# Searching crystals of space group R3m for a wanted volume per atom

Here we have 12 crystals of space group R3m, and we want the one whose volume per atom is 18.331 Å³, give or take 0.400 Å³. The volume per atom of each candidate gets calculated with vdW-DF-C09 in SIESTA, one after the other. Here is the mean atomic mass of each candidate, which is already known:

| candidate | mean atomic mass (u) |
|---|---|
| InBSbN | 65 |
| Ge4Sn7C3 | 83 |
| Cd5SeS4 | 77 |
| ZnGeO3 | 37 |
| ScGeSbS4 | 53 |
| Ga2TeSe | 87 |
| In2Ge2Te4S | 102 |
| InSe | 97 |
| GaBSb2 | 81 |
| InGeSbSe4 | 89 |
| MgSn7O8 | 61 |
| MoSe2 | 85 |

Because earlier results for crystals of space group R3m show a higher mean atomic mass mostly paired with a larger volume per atom, the mean atomic mass guides which candidate to try.

The first candidate is GaBSb2, and it gives 23.523 Å³.

The value is too high. A crystal with a lower mean atomic mass is taken next, MgSn7O8 (61 u), and gives 18.130 Å³.

That matches 18.331 Å³, so the search ends here after two runs.